Data for crystals of space group I4/mmm that contain oxygen: locating a given shear modulus

The aim is to find which of 9 crystals of space group I4/mmm that contain oxygen has a shear modulus of 86.55 GPa, to within 2.00 GPa. The shear modulus is calculated with SevenNet-0 in SevenNet 0.13.0, one candidate at a time.

The table below gives the formation energy of each candidate, taken from earlier calculations.

| candidate | formation energy (eV/atom) |
|---|---|
| Ce2AsO2 | −2.716 |
| Mg6CdO7 | −2.431 |
| Mg6HgO7 | −2.279 |
| Sc2TeO2 | −2.787 |
| Li2Ta2PbO7 | −2.480 |
| Ba4Hf2TiNbO12 | −3.192 |
| Zr2NbO6 | −2.960 |
| Sr4Bi2O | −1.488 |
| Mg6ZnO7 | −2.532 |

Among crystals of space group I4/mmm that contain oxygen, a higher formation energy has mostly gone with a lower shear modulus in earlier results, and the choice of candidates is guided by this. The first calculation, for Ce2AsO2, yields 31.06 GPa. The result is below the target, which points to a crystal with a lower formation energy. Ba4Hf2TiNbO12, whose formation energy is −3.192 eV/atom, gives 85.90 GPa. This crystal matches the target within the tolerance and is the one sought.